Using SevenNet-l3i5 in SevenNet, we looked for the biaxial strain in the (110) plane at which the mean nearest-neighbour distance of CoNi3Cu8 (Pm-3m) comes to 2.3552 Å, allowing a deviation of 0.0020 Å. Calculations are available only at -3.6, -2.4, -1.2 and 0 %, so the answer is limited to these settings.

At −2.4 %, the starting point, the result is 2.3393 Å. So far the result is too low. Because stretching a crystal usually moves its atoms apart, the search continued with 0 % and obtained 2.3540 Å. That is close enough to the target, 2.3552 Å, and the search stops here after two runs.